At what pressure does the lattice parameter a of Si4SnC5 (I-4) come to 7.0537 Å, to within 0.0070 Å? I looked for it with PET-OMat-S, run in UPET 0.3.1. I can only run it at 0, 3, 6 and 12 GPa.

Starting at 0 GPa, I got 7.1227 Å. The current value is too high. The relevant fact here is that pressure usually shortens the lattice parameters. Following it, the next setting is 6 GPa. That run gives 7.0504 Å. That result meets the target within the tolerance. No further runs are needed.